We search 13 crystals that contain zinc for one with a minimum direct gap of 4.6 eV, within 0.2 eV. One candidate at a time is calculated with HSE06 in VASP. All structures had first been relaxed with r2SCAN. The properties were then calculated with another method. We already know the mean atomic mass of each candidate. These values are listed here.

```
candidate           mean atomic mass (u)
ZnTe (wurtzite)                     96.5
ZnO (P4_2/mnm)                      40.7
Zn2Al3InO8 (R-3m)                   32.5
MgZnSi2O6 (C2/c)                    24.2
Zn2AlAgTe4 (I-42m)                  97.0
Mg2Zn2CdO5 (R3m)                    37.2
ZnCuAgSnS4 (I-4)                    60.5
ZnBeSn2As4 (I-42m)                  76.4
Zn4Te3Se (I-42m)                    90.4
ZnAl4CdO8 (F-43m)                   29.6
ZnCu2GeSe4 (I-42m)                  72.6
TiZnF6 (R-3)                        28.4
ZnO (rock salt)                     40.7
```

For crystals that contain zinc, earlier results give a useful rule: when the mean atomic mass is higher, the minimum direct gap is mostly smaller. The choice below follows this rule.

We start with ZnTe, which gives 2.3 eV.

This is too low, so the next candidate should have a lower mean atomic mass. We take ZnCu2GeSe4, whose mean atomic mass is 72.6 u. It gives 0.8 eV.

Against the expected tendency, ZnCu2GeSe4 moved the result away from the target. The mean atomic mass alone does not determine the outcome. The search goes on. To raise the result, we choose a lower mean atomic mass. The candidate MgZnSi2O6 (24.2 u) gives 6.2 eV.

From the last two results, a straight line points to a mean atomic mass near 38.5 u. Mg2Zn2CdO5 is nearest among those left, with 37.2 u, and gives 2.1 eV.

Linear estimate: a mean atomic mass of about 29.3 u. Nearest candidate left: ZnAl4CdO8, with 29.6 u. Result: 5.0 eV.

Linear estimate from the last two results: mean atomic mass about 30.6 u. The nearest remaining candidate, Zn2Al3InO8 at 32.5 u, gives 4.7 eV.

The result lies within the tolerance around the target, which makes this crystal the answer to the search.